Finding the biaxial strain in the (0001) plane at which Zn3Hg3SeS5 (P3m1) reaches a target volume per atom

The target for Zn3Hg3SeS5 (P3m1) is a volume per atom of 22.43 Å³, within 0.06 Å³. The setting to find is the biaxial strain in the (0001) plane, and PBEsol calculations in VASP are used for it. The available settings are -2, -1, 0, +1 and +2 %, and no others.

Run one is at +1 % and yields 23.02 Å³.

We are too high at the moment. Since stretching a crystal usually gives it more volume, 0 % is the sensible next step. It comes out at 22.73 Å³.

Drawing a straight line through the last two results gives roughly −1.0 %. The nearest setting we can use is −1 %, and it gives 22.45 Å³.

That is within the tolerance, so the search stops here.